The question is which pressure brings the change in volume per atom of CuPt (R-3m) to -2.2 %, within 0.3 %. It is answered with MACE-MPA-0 in MACE 0.3.16. The data set covers 5, 10, 15 and 20 GPa and no other settings.

We start at 10 GPa. This gives -4.3 %. Too low. A single run gives no direction, so we try 20 GPa. The result is -7.7 %. By a straight line through the last two points, the target lies at about 3.8 GPa. Nearest setting: 5 GPa. Result: -2.3 %. The target is met within the tolerance. The search ends after three runs.